The target is a Young's modulus of 363.6 GPa, within 10.0 GPa, and the candidates are 10 crystals of the Cu3Au type. Calculations with PET-OMAD-S in UPET are run for one candidate after another. Previous calculations have determined the mean nearest-neighbour distance of each candidate. These values are collected in the table below.

\begin{tabular}{lr}
\hline
candidate & mean nearest-neighbour distance (Å) \\
\hline
TiRh3 & 2.685 \\
LuIn3 & 3.203 \\
CaPb3 & 3.438 \\
TaCo3 & 2.537 \\
PtRu3 & 2.686 \\
LuTl3 & 3.295 \\
PdPt3 & 2.758 \\
Ti3Hg & 2.882 \\
LuGa3 & 2.932 \\
LuAl3 & 2.938 \\
\hline
\end{tabular}

For crystals of the Cu3Au type, earlier results indicate that the Young's modulus is mostly lower where the mean nearest-neighbour distance is larger. The search uses this to decide which candidate to try.

The first candidate is LuAl3, with a calculated Young's modulus of 127.3 GPa.

The last result falls short of the target, so TaCo3 is calculated next, with a smaller mean nearest-neighbour distance of 2.537 Å. It gives 368.2 GPa.

With this result inside the tolerance, the crystal is identified, and the workflow stops after two runs.